Calculations with LDA in GPAW 26.7.0 are used to search 11 films that contain silicon for one with an ionisation energy of 4.563 eV, within 0.100 eV. Only one candidate is calculated at a time. The calculations were performed on structures previously relaxed with PBE.

The following values of the band gap are available from earlier calculations.

| candidate | crystal structure | film | band gap (eV) |
|---|---|---|---|
| SiSn(100) | Pmm2 | 10.7 Å, H-capped | 0.785 |
| Si3GeSn2C4(11-20) | P3m1 | 3.4 Å | 0.829 |
| Si5Te2S8(110) | – | 10 Å, Te at the surface | 1.558 |
| Si2N2O(010) | Cmc2_1 | 11.1 Å | 3.069 |
| Si2P2O(010) | Cmc2_1 | 9.5 Å | 1.033 |
| Si3Pb2C5(100) | C2 | 15.0 Å | 0.914 |
| SiS2(110) | – | 10 Å, S at the surface | 2.379 |
| SnSiO4(010) | Cmmm | 9.8 Å | 1.058 |
| HfSiO4(110) | I4_1/amd | 7.0 Å | 3.973 |
| Si2Sn(110) | Imma | 9.7 Å, H-capped | 1.091 |
| Si5Se2S8(110) | – | 10 Å, Se at the surface | 2.032 |

Earlier results for films that contain silicon show a tendency for a larger band gap to go with a higher ionisation energy, and this tendency guides the search. A first calculation is made for SiS2(110), giving 6.550 eV. The value lies above the target. A candidate with a smaller band gap is therefore needed, and SiSn(100), with 0.785 eV, is calculated, giving 4.503 eV. This crystal is therefore the one sought, and the search is ended.